Searching crystals that contain zinc for the desired maximum zone-centre phonon frequency without LO shift

Which of 9 crystals that contain zinc has a maximum zone-centre phonon frequency without LO shift of 141.9 cm⁻¹, within 20.0 cm⁻¹? The candidates were calculated one at a time with SevenNet-l3i5 in SevenNet to answer this. The candidates are listed below together with their mean atomic mass, known in advance.

| candidate | mean atomic mass (u) |
|---|---|
| ZnCoTeO (R3m) | 66.98 |
| MgHf2ZnO6 (R3) | 54.27 |
| MgHfZn3O6 (R3m) | 44.99 |
| Zn4HgTe2Se3 (R3m) | 95.42 |
| NaZnAs (P4/nmm) | 54.43 |
| HfZn2SiO6 (R3) | 43.33 |
| ZnSnN2 (P3m1) | 53.03 |
| Zn2CdHg3O6 (P3m1) | 78.41 |
| Zn2AuPtGe2 (R-3m) | 111.34 |

Since earlier results for crystals that contain zinc mostly pair a higher mean atomic mass with a lower maximum zone-centre phonon frequency without LO shift, candidates were chosen with this in mind.

The search begins with ZnCoTeO, which gives a maximum zone-centre phonon frequency without LO shift of 333.1 cm⁻¹. To bring the value down, the search moves to a higher mean atomic mass and takes Zn2CdHg3O6 (78.41 u), which gives 511.4 cm⁻¹. Contrary to the rule of thumb, Zn2CdHg3O6 takes the value further from the target, which shows that the mean atomic mass does not decide everything, and the search continues. Being too high, the result leads to Zn2AuPtGe2, a candidate with a higher mean atomic mass of 111.34 u. Its calculation gives 150.1 cm⁻¹. This is the crystal that was sought, and the search ends here.